## Finding the biaxial strain in the (100) plane that gives Ga8Se5S3 (Cm) a chosen density

The target is a density of 4.72 g/cm³ for Ga8Se5S3 (Cm), within 0.01 g/cm³, and the variable to adjust is the biaxial strain in the (100) plane. Each run was a calculation with PBE+D3(BJ) in GPAW. Because the available runs cover just -3.6, -2.4, -1.2 and 0 %, the question can only be answered to the resolution of these settings.

The first run, at 0 %, gives 4.64 g/cm³.

It is known that stretching a crystal usually lowers its density. As the result up to this point was too low, this pointed towards -1.2 %, which gave 4.72 g/cm³.

Since this is within the tolerance, the search stopped at this point, having taken two runs.